## In-plane stress of AlInAs2 (P-4m2) as a function of biaxial strain in the (001) plane

Below, the biaxial strain in the (001) plane is varied for AlInAs2 (P-4m2) until its in-plane stress lies within 0.200 GPa of 1.969 GPa. The calculations were done in VASP 6.6.1 with PBEsol. Results can be looked up for the settings -2.4, -1.2, +1.2 and +2.4 %, but not for any intermediate setting.

A first calculation at -1.2 % yields -1.108 GPa.

At this point the result is too low. It is known that more stretching needs more tensile stress. The search therefore continues with +1.2 %, and the value becomes 1.029 GPa.

Drawing a straight line through the last two results, we expect the target at about +2.3 %. The run at +2.4 %, the nearest setting we can use, gives 1.983 GPa.

The result lies within the tolerance, and no further runs are needed.